## Finding the biaxial strain in the (10-10) plane that gives TiCoO3 (R-3) a desired strain normal to the plane

To find out which biaxial strain in the (10-10) plane gives TiCoO3 (R-3) a strain normal to the plane of 1.4 %, within 0.3 %, we carry out a series of MACE-MPA-0 calculations in MACE 0.3.16. Calculations are available only at the following settings: -3, -1.5, +1.5 and +3 %.

The search opens with a run at +3 %, which gives -2.6 %.

With the result too low, we can rely on a simple physical fact: a crystal that is stretched in a plane usually gets thinner across it. The setting that this suggests next is -1.5 %, and it gives 1.5 %. With that, the target is met within the tolerance, and the search ends.